## The band gap of crystals that contain selenium and the search for a given value

I searched 10 crystals that contain selenium for a band gap of 5.605 eV, allowing 0.080 eV. The calculations were made with DD-PBE0 in VASP, one candidate after another. For the structures themselves, I relied on an earlier relaxation with r2SCAN.

The known values of mean atomic mass for the candidates are these:

\begin{tabular}{lrr}
\hline
candidate & structure & mean atomic mass (u) \\
\hline
Ga2TeSeS & Cc & 75.6 \\
Ga4Te2SeS3 & Cm & 70.9 \\
MgSe & zinc blende & 51.6 \\
Ga2TeSe2 & I4\_1md & 85.0 \\
SeO2 & P2\_12\_12\_1 & 37.0 \\
LaAlSe3 & R-3c & 80.6 \\
Al4SeC2S & I-4 & 30.4 \\
MgBeSe2 & P-4m2 & 47.8 \\
BeSe & zinc blende & 44.0 \\
Al2TeSe4 & I4/m & 71.1 \\
\hline
\end{tabular}

To choose the next candidate, I relied on earlier results for crystals that contain selenium: those with a higher mean atomic mass mostly show a smaller band gap. The first calculation, for Ga2TeSeS, gave 2.780 eV. To bring the value up, the next crystal needed a lower mean atomic mass. I took SeO2, with 37.0 u, and the result was 5.614 eV. This crystal is therefore the one sought, found after two runs.